The goal is a maximum zone-centre phonon frequency without LO shift of 399 cm⁻¹, within 10 cm⁻¹, among 9 crystals of space group Pm. The candidates are calculated one by one with MACE-MPA-0 in MACE. The following table lists the mean atomic mass of all candidates, which is already available.

\begin{tabular}{lr}
\hline
candidate & mean atomic mass (u) \\
\hline
Hf4PtSi3 & 124.2 \\
Mg3Zn4CdTe8 & 91.7 \\
Ti2Ta2CN & 80.6 \\
Ti3CoSi4 & 39.4 \\
ZrHfNiP & 89.8 \\
NiPd2RuGe4 & 82.9 \\
CoPtSi & 94.0 \\
Ni3RuSi3Ge & 54.3 \\
Sc4GaInN6 & 37.4 \\
\hline
\end{tabular}

Among crystals of space group Pm, a higher mean atomic mass has mostly gone together with a lower maximum zone-centre phonon frequency without LO shift in earlier results. We use this to choose the next candidate.

A first calculation for Ti2Ta2CN gives a maximum zone-centre phonon frequency without LO shift of 591 cm⁻¹. The target lies below this value. The next crystal should have a higher mean atomic mass, and CoPtSi, at 94.0 u, is chosen. Its result is 403 cm⁻¹. That matches the target of 399 cm⁻¹ closely enough, and this crystal is the one the search was after.